Which of the crystals of space group Cm has the band gap we want?

Which of these 12 crystals of space group Cm has a band gap of 2.22 eV, within 0.20 eV? We calculate the band gap for one candidate at a time, using r2SCAN+rVV10 in VASP 6.6.1. Before these calculations, the crystal structures had been relaxed with a different method, PBE. The mean atomic mass is already known for every candidate. Here it is:

| candidate | mean atomic mass (u) |
|---|---|
| Nb5VN3 | 61.9 |
| In3SbAsP | 95.4 |
| AlInTl4Sb6 | 140.8 |
| TaNbAl2O8 | 38.0 |
| Li4SiGeSe6 | 50.2 |
| Al6Sb2As3P | 55.1 |
| Ni5Pd3Si8 | 52.3 |
| ScAlO3 | 24.0 |
| GaIn3Bi4 | 156.3 |
| GeSnS2 | 63.9 |
| Sc3InO6 | 34.6 |
| K4P3Br3 | 48.9 |

Earlier results for crystals of space group Cm show that those with a higher mean atomic mass mostly have a smaller band gap. We use this to guide our choice. The first candidate is ScAlO3, which gives 4.81 eV. Since the result is too high, the next candidate should have a higher mean atomic mass. We take GeSnS2 (63.9 u) and get 0.28 eV. If we draw a straight line through the last two results, the target falls at a mean atomic mass of about 46.8 u. The closest remaining candidate is K4P3Br3 (48.9 u), which gives 2.12 eV. This crystal meets the target of 2.22 eV, so no more candidates need to be checked. In total the search took three runs.